Finding the biaxial strain in the (001) plane that gives Ga3InAs4 (P-43m) a chosen strain normal to the plane

We want the biaxial strain in the (001) plane at which Ga3InAs4 (P-43m) has a strain normal to the plane of 1.2 %, within 0.3 %. To find it, runs are made with PET-OMAD-S+D3(BJ) in UPET 0.3.1. Runs are possible at -2.4, -1.2, +1.2 and +2.4 % and at no other settings.

The search starts at −2.4 %. The result there is 2.6 %. As things stand the result is too high. We know that a crystal that is stretched in a plane usually gets thinner across it, and this points towards −1.2 %. That setting gives 1.3 %. That is close enough to the target to count, and the search ends here.